This section looks for a crystal among 11 crystals of three elements whose elastic constant C44 is 127.1 GPa, give or take 4.0 GPa. Candidates are calculated one by one with PBEsol in VASP.

From earlier calculations, we have the following values of mean nearest-neighbour distance for the candidates.

```
candidate	mean nearest-neighbour distance (Å)
BaPbBi2 (P4/mmm)	3.56
NiPdBi2 (P-3m1)	2.71
SiGe5N8 (I-4)	1.81
MgGaIn2 (I-4m2)	3.11
Al3InAs4 (P-43m)	2.49
Ti2PtSi2 (P4/mbm)	2.44
Zn2SeS (P4/mmm)	2.57
Li2CdSn (Heusler)	2.86
MnW2Si (Heusler)	2.61
SrMgS2 (R-3m)	2.73
CaPd2P2 (I4/mmm)	2.47
```

For crystals of three elements, a larger mean nearest-neighbour distance has mostly gone along with a lower elastic constant C44 in earlier results. That trend guides which candidate to try.

The search opens with SiGe5N8, and its elastic constant C44 is 158.3 GPa. With the result above the target, we try Ti2PtSi2, whose mean nearest-neighbour distance of 2.44 Å is larger. Its result is 125.1 GPa. That settles it: this is the crystal the search set out to find.